Here there are 13 crystals of space group C222, and the goal is the one whose longitudinal speed of sound comes to 8.3 km/s, within 0.2 km/s. Each candidate is calculated separately with MACE-MPA-0, using MACE. We already know the mean atomic mass of all the candidates:

| candidate | mean atomic mass (u) |
|---|---|
| Al8NiRhIr2 | 63.5 |
| ZrV2Si6 | 40.2 |
| CoAgSn8 | 111.6 |
| ZrHf3O8 | 62.9 |
| ZrGe2SnO8 | 40.3 |
| Nb2Al5Ga | 48.8 |
| AlGa2In3As4P2 | 72.7 |
| CoAuSn8 | 120.6 |
| Al8CuAg3 | 50.3 |
| NbMo2Si6 | 50.4 |
| ZrTa2Si6 | 69.1 |
| CoCuSn8 | 107.2 |
| Hf2CoNi3Si4 | 70.4 |

So, going by earlier results for crystals of space group C222, a higher mean atomic mass mostly means a lower longitudinal speed of sound, and that is how the candidate is chosen. The first calculation is for Hf2CoNi3Si4, and the result is 5.7 km/s. We're below the target, so we pick ZrV2Si6, whose mean atomic mass of 40.2 u is lower. That gives 8.3 km/s. So the search stops here, since this crystal is the one we were after, found after two runs.